### Minimum direct gap across crystals of space group I-4m2: searching for a target value

To find which of 12 crystals of space group I-4m2 has a minimum direct gap of 1.341 eV within 0.100 eV, I calculated the minimum direct gap for one candidate at a time with r2SCAN in VASP 6.6.1. For each candidate, the volume per atom is known from earlier work. The table lists them.

| candidate | volume per atom (Å³) |
|---|---|
| YAl2In2N5 | 13.802 |
| HfSi2C3 | 12.100 |
| Si2Ge | 20.889 |
| Al2BSb3 | 25.615 |
| Y2ScInN4 | 13.435 |
| ZrSiO4 | 11.409 |
| Y2VPO8 | 12.679 |
| Al2GaSb3 | 29.347 |
| TiSiO4 | 10.058 |
| Ga3SbAs2 | 24.726 |
| GaIn2P3 | 23.811 |
| HfSiO4 | 11.184 |

A rule of thumb from earlier work on crystals of space group I-4m2: where the volume per atom is larger, the minimum direct gap is mostly smaller. This guides the choice here.

Starting with ZrSiO4, the result is 3.826 eV. To bring the value down, the next candidate needs a larger volume per atom. That is GaIn2P3, with 23.811 Å³, which gives 1.222 eV. We are below the target, so I chose YAl2In2N5, which has a smaller volume per atom (13.802 Å³). The calculation gives 1.389 eV. So this crystal is the one, found after three runs.